The aim of this numerical experiment is to find the biaxial strain in its plane at which the mean nearest-neighbour distance of Ge2CO2 (single layer) reaches 1.877 Å, within 0.002 Å, using PBE+D3 calculations in CP2K 2026.2. The setup permits computations at -3, -1.5, 0, +1.5 and +3 %, and no further settings are included in the series.

The search opens with a run at 0 %, which gives 1.856 Å.

As the current result is too low and stretching a crystal usually moves its atoms apart, the search continues on the side this indicates, with +3 %. That run gives 1.877 Å.

Since this falls inside the tolerance, the search ends, after two runs in total.